Using GPAW with HSE06@PBE, we determine the biaxial strain in the (001) plane at which the band gap of Mg2SiSnN4 (I-4) comes to 3.55 eV, allowing a tolerance of 0.01 eV. The calculations start from structures that had been relaxed with PBEsol. Runs are limited to -3, -2, -1 and 0 %, and no intermediate settings are available.

The initial calculation at 0 % yields 3.38 eV.

A value that is too low at the outermost setting leaves only one direction for the search. The next run therefore used −2 %, and the value obtained was 3.50 eV.

From the last two runs, a linear estimate puts the target at roughly −2.8 %. The run at −3 %, the nearest available setting, gives 3.55 eV.

The deviation from the target is now within the tolerance. In all, three runs were made.

The runs described above are listed in the table below in the order in which they were carried out.

```
strain (%)  band gap (eV)
0                    3.38
−2                   3.50
−3                   3.55
```